Which of the crystals of space group P-4m2 that contain oxygen has the wanted lattice parameter c

We look for a crystal with a lattice parameter c of 5.25 Å within 0.02 Å among 11 crystals of space group P-4m2 that contain oxygen. Each candidate gets its own revTPSS calculation in VASP. For each candidate, the mean atomic mass is already known:

```
candidate  mean atomic mass (u)
YTaO4                        56
ZrHfO4                       56
NbAlO4                       31
ZrTiO4                       34
HfTiO4                       48
LuNbO4                       55
HfSnO4                       60
TaAlO4                       45
LaNbO4                       49
ScNbO4                       34
LaTaO4                       64
```

Among crystals of space group P-4m2 that contain oxygen, a higher mean atomic mass mostly goes with a larger lattice parameter c, according to earlier results. This guides our choice of candidates.

The search begins with HfTiO4 and obtains 5.12 Å. The result falls short of the target. Next comes LuNbO4, whose mean atomic mass is higher at 55 u, and it yields 5.25 Å. This meets the target 5.25 Å, so this crystal is the one we look for. The search ends after two runs.